## Finding a crystal with a given electron affinity among films with (11-20) faces

The target is an electron affinity of 4.24 eV, with a tolerance of 0.10 eV. There are 15 films with (11-20) faces to choose from. We calculate them one at a time, with HSE06@PBE in GPAW. The crystal structures were relaxed before these calculations. This was done with another method, r2SCAN. Here is a table of the band gap for all candidates. The values come from earlier calculations.

| candidate | crystal structure | film | band gap (eV) |
|---|---|---|---|
| PbS(11-20) | P6_3mc | 4.1 Å | 2.4 |
| CdPbTeS(11-20) | R3m | 8.4 Å | 1.8 |
| BaMgC2O6(11-20) | R-3m | 7.5 Å | 5.7 |
| KAsF6(11-20) | R-3 | 3.7 Å | 8.4 |
| CdHClO(11-20) | P6_3mc | 5.5 Å | 4.4 |
| CdHgS2(11-20) | R3m | 6.2 Å | 2.1 |
| MgCdS2(11-20) | P3m1 | 12.2 Å | 3.2 |
| MgBe2As2(11-20) | P-3m1 | 15.1 Å | 1.2 |
| GaInS3(11-20) | R3c | 9.5 Å | 2.0 |
| InAlN2(11-20) | R3m | 8.3 Å | 1.8 |
| GaInP2(11-20) | P3m1 | 6.0 Å | 1.8 |
| Al2GaAs3(11-20) | P3m1 | 6.0 Å | 1.0 |
| AlP(11-20) | wurtzite | 9.7 Å | 2.7 |
| La2SO2(11-20) | P-3m1 | 4.0 Å | 3.9 |
| MgPbTeSe(11-20) | R3m | 6.4 Å | 1.3 |

Earlier results for films with (11-20) faces show a trend. Those with a larger band gap mostly have a smaller electron affinity. We use this to guide our choice.

First we calculate GaInS3(11-20). The result is 5.16 eV.

This result is too high. So we pick a crystal with a larger band gap. We choose La2SO2(11-20), whose band gap is 3.9 eV. It gives 1.36 eV.

A straight line through the last two results puts the target at a band gap of about 2.5 eV. Of the remaining candidates, PbS(11-20) comes nearest (2.4 eV), and it gives 2.88 eV.

This result is too low. So we pick a crystal with a smaller band gap. We choose CdHgS2(11-20), whose band gap is 2.1 eV. It gives 4.19 eV.

This crystal is the one we wanted. The search ends after four runs.